# A target minimum direct gap among crystals that contain phosphorus

The search here runs through 8 crystals that contain phosphorus, looking for a minimum direct gap of 1.73 eV within 0.05 eV. Each candidate is calculated in turn with PBEsol+D3, using PySCF 2.15.1. Structural relaxation was done beforehand, with r2SCAN.

The table below lists the mean atomic mass of each candidate, known beforehand.

<table>
<tr><th>candidate</th><th>mean atomic mass (u)</th></tr>
<tr><td>AgPO3 (R3m)</td><td>37.37</td></tr>
<tr><td>AlP (P4_2/mnm)</td><td>28.98</td></tr>
<tr><td>Ba2AuP (Heusler)</td><td>125.65</td></tr>
<tr><td>InP (wurtzite)</td><td>72.90</td></tr>
<tr><td>Al3InAs2P2 (Pmm2)</td><td>50.94</td></tr>
<tr><td>AlInSbP (Pmm2)</td><td>73.63</td></tr>
<tr><td>Ca2AuP (Heusler)</td><td>77.03</td></tr>
<tr><td>Sr2AuP (Heusler)</td><td>100.80</td></tr>
</table>

A useful pattern holds for crystals that contain phosphorus in earlier results: a higher mean atomic mass mostly comes with a smaller minimum direct gap.

First up is InP, with a result of 0.52 eV.

Below the target, then. Next in line is AlP, chosen for its lower mean atomic mass of 28.98 u, and it gives 1.76 eV.

This crystal fits, and the search ends here.